How the pressure must be set to reach the wanted lattice parameter a in La2AlRuO6 (P4/mmm)

Find the pressure that brings the lattice parameter a of La2AlRuO6 (P4/mmm) to 3.8117 Å within 0.0040 Å. Calculations use PBEsol in VASP 6.6.1. We may carry out runs at 0, 4, 8 and 16 GPa and at no intermediate or additional settings.

We start at 4 GPa and obtain 3.8299 Å.

The value so far is too high. Since pressure usually shortens the lattice parameters, the next setting to try is 8 GPa, which gives 3.8090 Å.

This meets the target: at 8 GPa the value is 3.8090 Å, against 3.8117 Å, after two runs.

By interpolation, the setting for exactly 3.8117 Å is about 7.48 GPa.